For K2S (antifluorite), what pressure gives a minimum direct gap of 4.42 eV within 0.04 eV? Calculations with HSE06@PBE, done in GPAW, will tell us. Keep in mind that a different method, PBEsol, was used to relax the crystal structures before these calculations were done. Runs were not possible at arbitrary settings. We could use 0, 1.5, 3 and 6 GPa and no others.

To start, we try 3 GPa, which gives 4.07 eV. The result lies below the target, but from a single run the right direction is unknown. A run at 6 GPa gives 4.42 eV. This result meets the target within the tolerance, so we stopped the search at this point.